Aim: among 13 crystals of space group Im-3m, find one with a mean nearest-neighbour distance of 2.948 Å, within 0.020 Å. Candidates are calculated one by one with PBE in GPAW.

Known in advance for all candidates: the mean atomic mass.

| candidate | mean atomic mass (u) |
|---|---|
| Zn4CuRe3 | 110.46 |
| AgSe3 | 86.20 |
| NbIn7 | 112.08 |
| Mn3Fe5 | 55.50 |
| Fe4Co3Ni | 57.36 |
| Al3GaCo4 | 48.30 |
| ScCd3Ag4 | 101.71 |
| AgS3 | 51.01 |
| MnGa4 | 66.77 |
| Mg4AgAu3 | 99.50 |
| Fe7Ni | 56.20 |
| AgTe3 | 122.67 |
| Fe7Co | 56.23 |

Among crystals of space group Im-3m, those with a higher mean atomic mass have mostly had a larger mean nearest-neighbour distance in earlier results. The choice follows this trend. Starting with NbIn7, the mean nearest-neighbour distance comes out as 3.155 Å. A lower mean atomic mass should lower the result. Candidate Mg4AgAu3 (99.50 u) gives 2.866 Å. From a linear estimate the target lies at a mean atomic mass of about 103.07 u. ScCd3Ag4, with 101.71 u, comes nearest of those left and gives 2.945 Å. The target was 2.948 Å, and this crystal meets it. Search stopped after three runs.